Target: a net spin moment per atom of 0.914 μB within 0.040 μB, among 15 crystals that contain manganese. Each candidate is calculated in turn with optB88-vdW in SIESTA. The structures used here are those relaxed with PBEsol.

For each candidate, the density of states near the Fermi level from earlier calculations is as follows.

| candidate | structure | DOS within 0.2 eV of the Fermi level (states/eV per atom) |
|---|---|---|
| MnNiPd2O4 | P2/m | 0.46 |
| MnFeNiPd | P4mm | 0.72 |
| MnFeCo3Pd3 | Amm2 | 0.96 |
| MnFe2Ni4Pt | Pmm2 | 0.96 |
| Mn2CoRuGe2 | P-6m2 | 0.71 |
| Mn4Fe5Pt | P4/mmm | 1.24 |
| MnNiPd2 | Pmm2 | 1.14 |
| MnGa2Ir | P4/mmm | 0.39 |
| La2MnSiO6 | P4/mmm | 0.22 |
| Mn2Ni4HgSi | R-3m | 0.62 |
| Mn2ZnCoGe2 | P-6m2 | 0.58 |
| MnFeNi5Pt | P4/mmm | 0.77 |
| Mn2CoRhGe2 | P-6m2 | 0.70 |
| Mn2CoIrGe2 | P-6m2 | 0.71 |
| MgMn2Ni4Si | R-3m | 0.64 |

The choice is guided by earlier results for crystals that contain manganese: where the density of states near the Fermi level is higher, the net spin moment per atom is mostly larger as well.

Starting with Mn4Fe5Pt gives 1.445 μB. The result is too high, so MnFeCo3Pd3 follows, with a lower density of states near the Fermi level of 0.96 states/eV per atom. It yields 1.527 μB. MnFeCo3Pd3 moved the result away from the target, so the density of states near the Fermi level is not the only factor. The search continues. To bring the value down, Mn2ZnCoGe2 with a lower density of states near the Fermi level (0.58 states/eV per atom) is calculated next: 0.913 μB. This crystal meets the target 0.914 μB within the tolerance and ends the search after three runs.